Adjusting biaxial strain in the (001) plane to reach a chosen mean nearest-neighbour distance in ZnSe (zinc blende)

Which biaxial strain in the (001) plane brings the mean nearest-neighbour distance of ZnSe (zinc blende) to 2.4409 Å, within 0.0010 Å? Calculations with PBEsol, done in VASP 6.6.1, settle this. Calculations can be done at -2, -1, 0, +1 and +2 % and at no other setting.

The search starts at +1 %. The result is 2.4480 Å. The value so far is too high. Since stretching a crystal usually moves its atoms apart, the next setting is 0 %. It gives 2.4413 Å. The setting 0 % gives 2.4413 Å, which meets the target. The search used two runs.